At which biaxial strain in the (100) plane does the strain normal to the plane of InAu7O4 (C2/m) reach 1.6 %, within 0.4 %? I answer this with PBE calculations in the unnamed code. Calculations can be run at -2, -1, +1 and +2 %, but not at values in between or beyond these.

The run at -2 % comes first and gives 3.5 %. So far the result has been too high. A crystal that is stretched in a plane usually gets thinner across it, which is why I chose -1 % for the next run. The result was 1.8 %. That is within the tolerance, so the search stops here.